Finding a crystal with a given work function among films with (11-20) faces that contain carbon

The question is this. Which of 13 films with (11-20) faces that contain carbon has a work function of 4.068 eV, within 0.060 eV? The work function is calculated for one candidate at a time, with PBE in GPAW 26.7.0.

For each candidate, the mean nearest-neighbour distance has already been calculated. We collect these values here.

| candidate | crystal structure | film | mean nearest-neighbour distance (Å) |
|---|---|---|---|
| TiNbAlC(11-20) | P-6m2 | 4.6 Å | 2.24 |
| Si3C(11-20) | P3m1 | 5.1 Å | 1.98 |
| BaHfCCl(11-20) | R3m | 5.4 Å | 2.35 |
| Ti2C(11-20) | R-3m | 7.7 Å | 2.07 |
| WMoC(11-20) | R3m | 6.0 Å | 2.03 |
| SiGePbC(11-20) | R3m | 7.7 Å | 2.06 |
| WSiC2(11-20) | R3m | 7.8 Å | 1.90 |
| TaVC2(11-20) | R-3m | 4.6 Å | 2.09 |
| GeSiC2(11-20) | R3m | 7.9 Å | 1.71 |
| SiGeC(11-20) | P3m1 | 8.3 Å | 1.94 |
| TiNbC(11-20) | P3m1 | 6.2 Å | 2.07 |
| MoSiC2(11-20) | R3m | 9.3 Å | 1.91 |
| TaNbC2(11-20) | P-6m2 | 3.7 Å | 2.06 |

Earlier results for films with (11-20) faces that contain carbon show a pattern. Those with a larger mean nearest-neighbour distance mostly have a smaller work function. This guides the choice of candidates. A first calculation, for WSiC2(11-20), gives a work function of 4.596 eV. This is too high. The next candidate should have a larger mean nearest-neighbour distance. We take WMoC(11-20), with a mean nearest-neighbour distance of 2.03 Å. It gives 4.053 eV. With this result the target is met. The search ends here.